This section reports on a search for the biaxial strain in the (100) plane at which CsKIBr (P4mm) attains a volume per atom of 47.18 Å³, with a tolerance of 0.10 Å³. All runs use PET-OMAD-S in UPET 0.3.1. It should be noted that results can be obtained only at -2, -1, 0, +1 and +2 %.

The initial run was made at 0 % and produced 46.18 Å³.

The value obtained so far is too low. Since stretching a crystal usually gives it more volume, the next run was made at +1 %, which gives 46.69 Å³.

A straight line through the last two runs reaches the target at about +2.0 %. The nearest available setting is +2 %, which gave 47.20 Å³.

The search is therefore complete, having required three runs in total.